The task in this exercise is to find the pressure that brings the volume per atom of Ti5Te4 (I4/m) to 21.544 Å³, to within 0.020 Å³, using r2SCAN as implemented in VASP 6.6.1. Calculations are available only at the following settings: 0, 0.5, 1 and 1.5 GPa.

At 0 GPa, the first result is 21.702 Å³.

So far the result is too high. We know that pressure lowers the volume per atom. Following that, the next run uses 1 GPa and yields 21.401 Å³.

Fitting a straight line to the last two results puts the target at roughly 0.52 GPa. Running at 0.5 GPa, the nearest setting, gives 21.548 Å³.

With this result inside the tolerance, the search ends after three runs.